**Band gap across crystals of space group Pm that contain phosphorus: finding a match to the target**

Out of 10 crystals of space group Pm that contain phosphorus, which one has a band gap of 0.96 eV within 0.05 eV? Candidates are calculated one at a time with PBE in FLEUR MaX-R8.1 to answer this. Before these calculations, all structures had been relaxed with PBEsol. The mean atomic mass, known beforehand for all candidates, is given in the table below.

| candidate | mean atomic mass (u) |
|---|---|
| Co4W4B2AsP | 91.6 |
| TaW3Mo2B2P2 | 100.8 |
| Al2In2BiP3 | 73.2 |
| Al2In2As3P | 67.4 |
| AlGa2InAsP3 | 56.1 |
| AlInAsP | 61.9 |
| Al2In2SbAsP2 | 67.8 |
| In4As3P | 89.4 |
| Zr4Al2SbP | 71.4 |
| Al2Ga2AsP3 | 45.2 |

Since earlier results for crystals of space group Pm that contain phosphorus show that a higher mean atomic mass mostly comes with a smaller band gap, that relation is used to decide which candidate to try.

For the first candidate, AlInAsP, the calculated band gap is 1.15 eV.

The result is too high, so a crystal whose mean atomic mass is higher comes next. That is Al2In2SbAsP2 (67.8 u), which gives 0.42 eV.

From a straight line through the last two points, the target should lie at a mean atomic mass of around 63.4 u. Al2In2As3P, at 67.4 u, is the closest of those left and gives 0.96 eV.

This is the one we were after, which ends the search after three runs.